This search looks for the biaxial strain in the (001) plane that gives HfO2 (Pca2_1) a density of 9.987 g/cm³, with a tolerance of 0.030 g/cm³. All runs use PBE in SIESTA. Runs are available only at -1.5, 0, +1.5 and +3 %.

Starting at 0 % gives a value of 10.225 g/cm³. It is known that stretching a crystal usually lowers its density. The value so far being too high, +1.5 % was chosen next and gave 10.003 g/cm³. This is within the tolerance. The search ends after two runs.